## Screening of crystals of space group R3m that contain selenium for a target minimum direct gap

Among 9 crystals of space group R3m that contain selenium, one with a minimum direct gap of 1.80 eV, within 0.05 eV, was sought. The minimum direct gap was calculated for one candidate at a time with VASP at the TASK level. Structural relaxation had been performed with HSE06 before the calculations reported here. Known values of the mean atomic mass for the candidates are listed as follows.

<table>
<tr><th>candidate</th><th>mean atomic mass (u)</th></tr>
<tr><td>Al4HgAs4Se</td><td>69</td></tr>
<tr><td>ZnAl4As4Se</td><td>55</td></tr>
<tr><td>MgZnSe2</td><td>62</td></tr>
<tr><td>Cd4HgTe4Se</td><td>124</td></tr>
<tr><td>MgAl4As4Se</td><td>51</td></tr>
<tr><td>BeCd4Te4Se</td><td>105</td></tr>
<tr><td>CaAl4As4Se</td><td>53</td></tr>
<tr><td>ZnAlAsSe</td><td>62</td></tr>
<tr><td>MgCd4Te4Se</td><td>106</td></tr>
</table>

Since, for crystals of space group R3m that contain selenium, a higher mean atomic mass has mostly been accompanied by a smaller minimum direct gap in earlier results, candidates are chosen with this in view.

The search was started with Al4HgAs4Se. Its minimum direct gap was found to be 2.17 eV. A result above the target was obtained, so MgCd4Te4Se was selected, having a higher mean atomic mass of 106 u. The calculation gave 1.81 eV. The target of 1.80 eV is thus met within the tolerance, and the search is concluded after two runs.